Aim: find which of 12 crystals that contain indium has a formation energy of -2.188 eV/atom, within 0.090 eV/atom. The formation energy is calculated with SevenNet-l3i5 in SevenNet, one candidate at a time.

Table: mean nearest-neighbour distance for each candidate, from earlier calculations.

```json
[
  {"candidate": "AlGaInAs3", "structure": "P3m1", "mean nearest-neighbour distance (Å)": 2.5169},
  {"candidate": "In3AuP2Te2", "structure": "P-4m2", "mean nearest-neighbour distance (Å)": 2.6659},
  {"candidate": "BaSrTaInO6", "structure": "F-43m", "mean nearest-neighbour distance (Å)": 2.2056},
  {"candidate": "In8AsN7", "structure": "Cm", "mean nearest-neighbour distance (Å)": 2.2131},
  {"candidate": "TaIn6Mo", "structure": "P4/mmm", "mean nearest-neighbour distance (Å)": 2.9394},
  {"candidate": "YGaInN3", "structure": "I4mm", "mean nearest-neighbour distance (Å)": 2.1562},
  {"candidate": "CsInSn2O6", "structure": "P4/mmm", "mean nearest-neighbour distance (Å)": 2.2108},
  {"candidate": "InAuTeSe", "structure": "P3m1", "mean nearest-neighbour distance (Å)": 2.6808},
  {"candidate": "Ca2InGe", "structure": "Fmmm", "mean nearest-neighbour distance (Å)": 3.1011},
  {"candidate": "AlInP2", "structure": "Ima2", "mean nearest-neighbour distance (Å)": 2.4315},
  {"candidate": "InAsF6", "structure": "R-3", "mean nearest-neighbour distance (Å)": 1.9358},
  {"candidate": "Ga4In2Sb5P", "structure": "Pm", "mean nearest-neighbour distance (Å)": 2.6075}
]
```

Earlier data on crystals that contain indium: mean nearest-neighbour distance and formation energy mostly rise together. So a larger mean nearest-neighbour distance points to a higher formation energy. This guides the selection.

1. Run 1 is for CsInSn2O6. It gives -1.281 eV/atom.
2. The result is too high. Next is a crystal with a smaller mean nearest-neighbour distance: InAsF6, with 1.9358 Å. It gives -2.135 eV/atom.

This crystal is the one sought. The search ends.